The question is: what pressure brings the mean nearest-neighbour distance of TaSbO5 (I4mm) to 1.864 Å, to within 0.002 Å? The calculations use PET-MAD-S 1.6 in UPET 0.3.1. Only the following settings can be used in a run: 0, 2, 4 and 8 GPa.

Starting at 0 GPa, the calculation gives 1.897 Å. At this point the result is too high. It is known that pressure usually brings the atoms closer together. Applying this, the next setting is 4 GPa, and the run gives 1.879 Å. A linear estimate from the last two runs puts the target near 7.3 GPa. We use the closest available setting, 8 GPa. It gives 1.864 Å. This is within the tolerance, so the search ends.